Here we look for the pressure at which the volume per atom of Tl2Ge2Br3Cl3 (P-4m2) equals 27.81 Å³, within 0.06 Å³, based on PBEsol calculations in VASP 6.6.1. Runs are available only at the following settings: 0, 0.5, 1 and 1.5 GPa.

A first run at 0 GPa yields 29.09 Å³. At this point the value is too high. We know that pressure lowers the volume per atom. Following that, the next choice is 1 GPa, and the result is 28.21 Å³. The last two runs, joined by a straight line, give an estimate of about 1.45 GPa. The next run therefore goes to 1.5 GPa, the nearest available setting, giving 27.81 Å³. This is close enough to 27.81 Å³, so no further runs are needed.